At what biaxial strain in the (10-10) plane does AlGa2InO6 (P-3m1) reach a band gap of 1.78 eV, within 0.01 eV? Calculations with PBE in CP2K can answer that, as follows. Only the following settings can be run: -1.5, -0.75, 0, +0.75 and +1.5 %.

The first calculation is at 0 % and yields 1.85 eV.

The value is above the target. With only one point the direction is unknown, so I tried −1.5 % next, which gives 1.95 eV.

A linear estimate based on the last two runs suggests +1.05 %. The closest setting is +0.75 %, and the calculation there gives 1.79 eV.

That counts as a match for the target, and the search is finished after three runs.